## Screening gold-doped crystals for a chosen change in volume per atom

Among 12 gold-doped crystals, we seek one whose change in volume per atom is 0.7 %, to within 0.1 %. Each candidate is calculated in turn with PBE, using VASP 6.6.1.

The distance to the site's neighbours of each candidate is known from earlier calculations and is listed in the following table.

| candidate | crystal structure | defect | mean distance to neighbours (Å) |
|---|---|---|---|
| Mo | bcc | Au-doped, cell of 32 atoms | 2.8161 |
| LiMgHgPd | F-43m | Au-doped, cell of 32 atoms | 2.7900 |
| KNiF3 | cubic perovskite | Au-doped, cell of 30 atoms | 2.2927 |
| SrZn2Sb2 | P-3m1 | Au-doped, cell of 30 atoms | 2.8833 |
| Al3Pd2 | P-3m1 | Au-doped, cell of 30 atoms | 2.7668 |
| Cu | fcc | Au-doped, cell of 27 atoms | 2.6321 |
| ZnO | zinc blende | Au-doped, cell of 32 atoms | 2.2815 |
| Fe3Co2Ni | P4/mmm | Au-doped, cell of 24 atoms | 2.6396 |
| Pt2MoSi3 | Pmc2_1 | Au-doped, cell of 24 atoms | 2.5443 |
| Pb2TeSe | Pm | Au-doped, cell of 24 atoms | 2.9933 |
| Cr2CdS4 | spinel | Au-doped, cell of 28 atoms | 2.4627 |
| Mg2Pb4SeS5 | P3m1 | Au-doped, cell of 36 atoms | 2.9262 |

Among gold-doped crystals, a larger distance to the site's neighbours has mostly gone together with a smaller change in volume per atom in earlier results. We use this tendency to choose among the candidates.

The first candidate is Au-doped Cu. Its change in volume per atom comes out as 2.1 %.

The value lies above the target, which points to a crystal with a larger distance to the site's neighbours. For Au-doped Mo, with 2.8161 Å, the result is 0.4 %.

A straight line through the last two results puts the target at a distance to the site's neighbours of about 2.7836 Å. Of the remaining candidates, Au-doped LiMgHgPd comes nearest (2.7900 Å), and it gives -0.8 %.

Contrary to the guide, the value for Au-doped LiMgHgPd departs from the target. The distance to the site's neighbours does not account for everything, and the search is continued. Since the value is too low, the next candidate should have a smaller distance to the site's neighbours. We choose Au-doped Fe3Co2Ni (2.6396 Å), which gives 2.1 %.

Joining the last two results by a straight line, we expect the target at a distance to the site's neighbours of roughly 2.7122 Å. Among the candidates left, Au-doped Al3Pd2 (2.7668 Å) is nearest, and its result is 0.7 %.

The result matches the target of 0.7 % within the tolerance, so this is the crystal we were looking for.